Our target is a mean nearest-neighbour distance of 2.0583 Å for Ba2SrTi3O9 (Amm2), with a tolerance of 0.0010 Å. The setting we vary is the biaxial strain in the (010) plane, and each run uses PBEsol in Quantum ESPRESSO. Only the settings -4.5, -3, -1.5 and 0 % can be used for runs.

The first run, at 0 %, gives 2.0620 Å. The current value is too high. Since stretching a crystal usually moves its atoms apart, the next setting has to lie on the side that corrects this, which is −1.5 %. It gives 2.0581 Å. With that, the target is reached within the tolerance and the workflow stops.